The task is to find, among 11 films with (11-20) faces that contain phosphorus, a crystal with an ionisation energy of 5.69 eV within 0.05 eV. We calculate one candidate after another with PBEsol, using the unnamed code.

The table below lists the mean nearest-neighbour distance for each candidate, taken from earlier calculations.

```
candidate,crystal structure,film,mean nearest-neighbour distance (Å)
AlGa3InP5(11-20),R3m,3.9 Å,2.311
Mg3P2(11-20),P-3m1,12.4 Å,2.554
In5As3P2(11-20),R3m,6.4 Å,2.571
Al2SbP(11-20),R3m,10.3 Å,2.425
Al5SbAs3P(11-20),R3m,6.1 Å,2.437
Al2In3As2P3(11-20),R3m,8.2 Å,2.443
Ga2AsP(11-20),P3m1,5.9 Å,2.356
AlIn4As2P3(11-20),R3m,6.2 Å,2.495
AlIn2P3(11-20),P3m1,6.1 Å,2.433
BaAgP(11-20),P6_3/mmc,8.9 Å,2.693
InBP2(11-20),R3m,3.6 Å,2.036
```

Earlier results for films with (11-20) faces that contain phosphorus show that those with a larger mean nearest-neighbour distance mostly have a lower ionisation energy. I use this to guide the choice.

We begin the search with Al2In3As2P3(11-20). Its ionisation energy comes out as 5.33 eV.

Since the last value is too low, the next candidate is Ga2AsP(11-20), with a smaller mean nearest-neighbour distance of 2.356 Å. We obtain 5.47 eV.

Because the result is too low, we move to a smaller mean nearest-neighbour distance and choose AlGa3InP5(11-20) (2.311 Å). Its result is 5.67 eV.

The result falls within the tolerance, so this is the crystal the search is after.